The aim is a lattice parameter a of 3.806 Å for GdInCuO4 (I4mm), within 0.002 Å. The pressure required is searched for with PBEsol in VASP 6.6.1. No settings other than 0, 2, 4 and 6 GPa were considered in the runs.

The search is started at 0 GPa, which gives 3.831 Å.

So far the value is too high. 2 GPa is tried next, since pressure usually shortens the lattice parameters. It gives 3.819 Å.

The target is estimated at about 4.2 GPa by a straight line through the last two points. A run at 4 GPa, the nearest available setting, gives 3.807 Å.

This is within the tolerance, and the search is ended.